We want the pressure at which the lattice parameter a of K5Br2N (P4/mmm) comes to 4.63 Å, give or take 0.01 Å. Calculations with PBE in VASP 6.6.1 should tell us. The choice is restricted to the settings we can actually run, which are 0, 0.5, 1 and 2 GPa.

The first run, at 0 GPa, gives 4.85 Å. So far the result is too high. We know that pressure usually shortens the lattice parameters, so that points to 0.5 GPa as the next setting. It gives 4.79 Å. A linear estimate from the last two points puts the target near 1.83 GPa, so we run the closest setting, 2 GPa, and get 4.63 Å. The search ends here, since this is within the tolerance. Total: three runs.

The runs described above are gathered in the following table, listed in the order they were run.

```
pressure (GPa)  a (Å)
0                4.85
0.5              4.79
2                4.63
```